**Finding the strain along [110] under uniaxial stress at which AlP (zinc blende) reaches a target minimum direct gap**

Goal: find the strain along [110] under uniaxial stress that gives AlP (zinc blende) a minimum direct gap of 3.004 eV, to within 0.020 eV. Method: PBE in Elk. The available settings are 0, +1.2, +2.4 and +3.6 %. No other values can be run.

Starting at 0 % gives 3.084 eV.
The first run used the setting at one end of the range, and its value came out too high. Only settings on one side remain, so +2.4 % is next. It gives 2.886 eV.
A straight line through the last two runs reaches the target at about +1.0 %. The nearest available setting is +1.2 %. It gives 2.990 eV.
That is close enough to 3.004 eV. We stop here.